### Setting the pressure to reach a wanted lattice parameter c for Mg2CdGe3O6 (Cm)

Let us find the pressure at which Mg2CdGe3O6 (Cm) reaches a lattice parameter c of 7.4360 Å, to within 0.0400 Å. We try settings one at a time, calculating each with UPET at the PET-OMAD-S level. The available settings are limited to 0, 3, 6 and 9 GPa.

We start at 0 GPa. The result is 8.3025 Å. With the result too high, we use a piece of physics: pressure usually shortens the lattice parameters. That puts the next setting at 3 GPa, and the calculation gives 7.7512 Å. A linear estimate from the last two runs puts the target at roughly 4.7 GPa. The nearest setting we can use is 6 GPa, which gives 7.5493 Å. From the last two results, a straight line suggests about 7.7 GPa. So we try 9 GPa, the nearest available setting. The result is 7.4593 Å. The result falls within the tolerance, so the search is finished after four runs.